The aim is to find, among 11 crystals that contain scandium, a crystal whose effective hole mass is 0.40 mₑ within 0.05 mₑ. Each candidate is calculated in turn with PBEsol in VASP 6.6.1. From earlier calculations, the minimum direct gap of every candidate is already known.

```
candidate             minimum direct gap (eV)
LaSc3Se6 (Imm2)                           0.6
ScGaB2N4 (P-42m)                          2.5
LaLuSc2O6 (P-3m1)                         3.1
YSc2GaN4 (Cmmm)                           0.4
YSc3O6 (R3)                               4.3
SrSc2TiO6 (Imm2)                          2.9
ScIn3Cd2O8 (R-3m)                         1.5
Sc3GaInN5 (R3m)                           1.7
NaScHf2O6 (I-42m)                         3.3
ScPdP (half-Heusler)                      1.1
YScAl2O6 (P2_1/c)                         3.3
```

The choice rests on earlier results for crystals that contain scandium, in which a larger minimum direct gap mostly comes with a larger effective hole mass.

First up is NaScHf2O6, with a result of 1.20 mₑ. The result is too high. Next is ScIn3Cd2O8, whose minimum direct gap is smaller at 1.5 eV, and it gives 1.30 mₑ. With ScIn3Cd2O8, the result moves away from the target despite its minimum direct gap. The rule of thumb is only a guide, and the search continues. Since the value is too high, YSc2GaN4 follows, with its smaller minimum direct gap of 0.4 eV. The result is 0.34 mₑ. By a straight line through the last two results, the target lies at a minimum direct gap of roughly 0.5 eV. Next is LaSc3Se6 (0.6 eV), with a result of 0.43 mₑ. This crystal meets the target within the tolerance, which ends the search.